## Li3PSe2S2 (P-42_1m): minimum direct gap against thickness of a film with (100) faces

Aim: find the thickness of a film with (100) faces at which Li3PSe2S2 (P-42_1m) has a minimum direct gap of 2.11 eV (tolerance 0.03 eV). Method: PBE, run in the unnamed plane-wave code. Calculations are limited to the settings 6.2, 9.2, 12.3 and 15.4 Å.

Began at 6.2 Å and got 2.51 eV. An end setting was used first and its value is too high. Only one side is left to search, and 9.2 Å comes next, with 2.10 eV. That meets the target of 2.11 eV within tolerance. No further runs needed.